For Zr2TeN (Pmm2), the Fermi velocity should reach 3.16 ×10⁵ m/s, within 0.03 ×10⁵ m/s. The biaxial strain in the (100) plane needed is found with PBE in VASP. Calculations are available only at -3, -1.5, 0, +1.5 and +3 %.

The first run, at 0 %, gives 2.88 ×10⁵ m/s. Too low, but a single run gives no direction. A second run at +1.5 % gives 2.63 ×10⁵ m/s. By a straight line through the last two points the target lies at about −1.7 %. The run at −1.5 %, nearest to it, gives 3.04 ×10⁵ m/s. The last two runs, joined by a straight line, point to about −2.4 %. At −3 %, the nearest available setting, the value is 3.16 ×10⁵ m/s. This meets the target: at −3 % the value is 3.16 ×10⁵ m/s, found after four runs.

All runs described above are collected here in order.

```
strain (%),mean Fermi velocity (×10⁵ m/s)
0,2.88
1.5,2.63
-1.5,3.04
-3,3.16
```